Target band gap of As2Te3 (C2/m) and the corresponding number of layers

The question is at which number of layers the band gap of As2Te3 (C2/m) comes to 0.520 eV, within 0.010 eV. It was answered by calculations with PBE+D3(BJ) using VASP. Results can be obtained at 1, 2, 3 and 4 layers, and at no other settings.

A first run was made at 4 layers and gave 0.433 eV. With the first run placed at the end of the range and its value found to be too low, the settings on one side were excluded. The calculation at 3 layers followed and gave 0.524 eV. This meets the target of 0.520 eV: at 3 layers, 0.524 eV is obtained. The search required two runs.